# Tuning the band gap of SiH (P-3m1) by number of layers

The question here is at which number of layers the band gap of SiH (P-3m1) comes within 0.008 eV of 2.383 eV. I answered it with r2SCAN+D3(BJ) calculations in VASP. The answer has to come from runs at 1, 2, 3 and 5 layers, as I cannot run at any other setting.

My first run was at 3 layers, and the result is 2.339 eV. This is below the target. To learn which way to go, I made a second run at 2 layers and obtained 2.378 eV. The result meets the target of 2.383 eV within the tolerance, so the search ends after two runs.